# Identifying, among crystals that contain selenium, a crystal with the required basal-plane lattice thermal conductivity at 300 K

There are 14 crystals that contain selenium to choose from, and the aim is a basal-plane lattice thermal conductivity at 300 K of 10.8 W/(m K), within 2.0 W/(m K). Each candidate's basal-plane lattice thermal conductivity at 300 K is computed separately at the PBEsol level in GPAW 26.7.0. From earlier work, the transverse speed of sound is available for each of the candidates, and is collected in the following table.

```
candidate         transverse speed of sound (km/s)
Be4Te3Se (P-4m2)                              2.93
CsScSe2 (R-3m)                                2.28
GeSe (R3m)                                    2.49
SiSe2 (I-42d)                                 1.95
RbLiSe (P4/nmm)                               1.98
Be2SeS (I-42d)                                4.14
CdSe (wurtzite)                               1.66
RbBiSe2 (R-3m)                                1.82
Mg3TeSe2 (I-4m2)                              1.96
MgCdSe2 (P-4m2)                               1.83
CsLaSe2 (R-3m)                                1.93
ZnCdSeS (P3m1)                                2.05
HgAl2Se4 (I-4)                                1.94
GeSe2 (I-42d)                                 1.54
```

Among crystals that contain selenium, a higher transverse speed of sound has generally gone together with a higher basal-plane lattice thermal conductivity at 300 K in earlier results. The search makes use of this.

1. Starting with Be4Te3Se, one obtains a basal-plane lattice thermal conductivity at 300 K of 49.8 W/(m K).
2. This is too high, so a crystal with a lower transverse speed of sound is taken next: GeSe2, whose transverse speed of sound is 1.54 km/s. It gives 1.6 W/(m K).
3. Of the candidates not yet calculated, RbBiSe2, with a transverse speed of sound of 1.82 km/s, lies nearest to the linear estimate of 1.81 km/s. It gives 1.8 W/(m K).
4. The next candidate, ZnCdSeS, has a higher transverse speed of sound, namely 2.05 km/s, since the last result was too low. Its value is 10.3 W/(m K).

This is the crystal that was looked for, and no further candidates need be examined.